In this part I wanted to find out which of 12 crystals of four elements has an effective hole mass of 1.32 mₑ, within 0.06 mₑ. I calculated the effective hole mass for one candidate at a time with r2SCAN+rVV10 in VASP 6.6.1. I started from earlier calculations of the band gap, which I collected for all candidates in this table:

```
candidate   structure  band gap (eV)
Ba2TiPbO6      P4/mmm            1.2
ScInSi2O7          C2            4.3
CaCdC2O6          R-3            4.2
YGa2BN4          P3m1            1.6
Sn4TeSeS2          Pm            0.5
GeSnTeSe       Pmc2_1            0.6
Mo4Te4Se3S         Cm            0.7
Sb4Te2Se3S         Cm            0.6
HfSn2Se3S3         Cm            0.7
W4TeSe4S3          Pm            1.0
TiSn2Se4S2      P-3m1            0.3
ZrTiPb2O6      P4/mmm            2.0
```

Since earlier results for crystals of four elements show that a larger band gap mostly means a larger effective hole mass, I used the band gap to decide where to look next. For GeSnTeSe, the first candidate, I got an effective hole mass of 0.30 mₑ. Because the result was too low, I looked for a larger band gap and chose YGa2BN4 at 1.6 eV. I got 1.53 mₑ. I drew a straight line through my last two results, which reaches the target at a band gap of roughly 1.4 eV. I therefore chose Ba2TiPbO6, whose band gap is 1.2 eV, and got 1.30 mₑ. That meets the target of 1.32 mₑ within the tolerance, so this is the crystal I wanted, found after three runs.